This page records a search among 11 crystals that contain zinc for a maximum zone-centre phonon frequency without LO shift of 438.5 cm⁻¹ (tolerance 20.0 cm⁻¹). Each candidate was calculated individually with SevenNet-0 as implemented in SevenNet 0.13.0. The bulk modulus of each candidate is known from earlier calculations and is listed in the table below.

| candidate | structure | bulk modulus (GPa) |
|---|---|---|
| CaZn5O6 | R3 | 112.7 |
| Li2ZnSnS4 | I-4 | 36.0 |
| ZnNiAg | P-62m | 114.4 |
| MgZnHg2Te4 | Pmm2 | 36.9 |
| ScZn3InO6 | R3m | 138.1 |
| Zn2Al3InO8 | Cm | 168.1 |
| MgZnSe2 | Cm | 50.5 |
| Zn4CuRu | P6/mmm | 114.7 |
| ZrZnO3 | R3c | 164.7 |
| Zn3Hg2Se5 | Imm2 | 49.1 |
| ZnCdSnO4 | Pmma | 132.4 |

Within crystals that contain zinc, the bulk modulus and the maximum zone-centre phonon frequency without LO shift have mostly risen together in earlier results, those with a higher bulk modulus having a higher maximum zone-centre phonon frequency without LO shift. The next candidate is chosen accordingly. The first candidate is Zn2Al3InO8, whose maximum zone-centre phonon frequency without LO shift comes out as 674.1 cm⁻¹. The next candidate is CaZn5O6, selected for its lower bulk modulus of 112.7 GPa, since the previous value was too high. Its result is 545.7 cm⁻¹. As the result exceeds the target, the search moves to a lower bulk modulus. The next candidate, MgZnSe2 (50.5 GPa), yields 276.5 cm⁻¹. With three runs completed, the search is closed without a result. The wanted crystal is expected to have a bulk modulus somewhere between 50.5 GPa and 112.7 GPa, according to the results and the rule followed throughout, and no untried candidate meets this condition. The closest value was 545.7 cm⁻¹, found for CaZn5O6.